For Ga3InSe4 (Cm), the biaxial strain in the (100) plane is varied until the strain normal to the plane equals -0.489 % within 0.100 %. Each run uses r2SCAN+D3(BJ) in VASP. For this search, runs are limited to -1.6, -0.8, +0.8 and +1.6 %.

Run 1 is made at -0.8 %. Result: 0.541 %. +0.8 % is chosen next because the value so far is too high and a crystal that is stretched in a plane usually gets thinner across it. It gives -0.554 %. That lies within the tolerance, so no further run is needed. Total: two runs.